The aim was to find which of 12 crystals of space group P4/mmm that contain chlorine had a volume per atom of 21.48 Å³, within 0.90 Å³. The volume per atom was calculated for one candidate at a time with r2SCAN in VASP 6.6.1. Each candidate's mean atomic mass was known beforehand, as listed here.

```
candidate   mean atomic mass (u)
Rb2LuTlCl6                    76
Cs2AuPCl6                     71
Cs2NaYCl6                     59
CsPbI2Cl                     126
ScP2S4Cl                      34
K2BrCl                        48
Cs2PdCl4                      73
BaSrCl4                       61
CsSnI2Cl                     108
NaAgCl2                       50
CsSnIBrCl                     99
CsGeI2Cl                      99
```

Candidates were chosen using a trend seen in earlier results for crystals of space group P4/mmm that contain chlorine, where a higher mean atomic mass mostly came with a larger volume per atom. CsGeI2Cl was taken as the first candidate. Its volume per atom was 37.89 Å³. Since the value was too high, K2BrCl was calculated next, as its mean atomic mass of 48 u was lower. The result was 33.70 Å³. This was too high, so a crystal with a lower mean atomic mass came next: ScP2S4Cl, with a mean atomic mass of 34 u. It gave 22.36 Å³. The value was within the tolerance, so this crystal was taken as the result of the search.